## Target lattice parameter c of LaLuAl2O6 (P-3m1): search over the pressure

We search for the pressure that gives LaLuAl2O6 (P-3m1) a lattice parameter c of 11.2552 Å within 0.0060 Å. The lattice parameter c is calculated with PET-OMat-S+D3(BJ) in UPET 0.3.1. Only the settings 0, 3, 6, 9 and 12 GPa are available for calculation.

The search starts at 9 GPa, which gives 11.2833 Å.

The search has so far given a value that is too high. We used the fact that pressure usually shortens the lattice parameters to choose the next setting. That setting is 12 GPa. The result is 11.2519 Å. This is within the tolerance. The search is complete.